Selection from crystals that contain palladium by mean nearest-neighbour distance

The aim was to find which of 11 crystals that contain palladium had a mean nearest-neighbour distance of 2.84 Å, within 0.01 Å. The mean nearest-neighbour distance was calculated for one candidate at a time with PBE in VASP. Each candidate's mean atomic mass, known beforehand, is given in the table below.

```
candidate,mean atomic mass (u)
ZrZn2AuPd4 (R-3m),105.6
Ti2PdPtSi4 (Pm),63.7
Ni3Pd2 (C2/m),77.8
Au5Pd3 (P4mm),163.0
AlPd (CsCl type),66.7
PdBi2 (I4/mmm),174.8
PdIr4Si (P-6m2),150.6
In2Au3Pd3 (R-3m),142.5
Sr2Pd4SbAs2P (P4mm),90.3
CoCuAu2Pd2 (Pm),121.5
PdIrSi2 (Pmc2_1),88.7
```

Earlier results for crystals that contain palladium showed that those with a higher mean atomic mass mostly had a larger mean nearest-neighbour distance. This guided the choice of candidates.

First, PdBi2 was calculated: 3.00 Å. Being too high, the result pointed to a lower mean atomic mass. In2Au3Pd3 (142.5 u) was calculated next and gave 2.78 Å. Drawing a straight line through the last two results gave a mean atomic mass of about 151.3 u. PdIr4Si, at 150.6 u, was closest among those left and gave 2.55 Å. With PdIr4Si, the result moved away from the target despite its mean atomic mass. The rule of thumb did not hold here, and the search went on. Being too low, the result pointed to a higher mean atomic mass. Au5Pd3 (163.0 u) was calculated next and gave 2.84 Å. This crystal met the target within the tolerance, so the search ended here.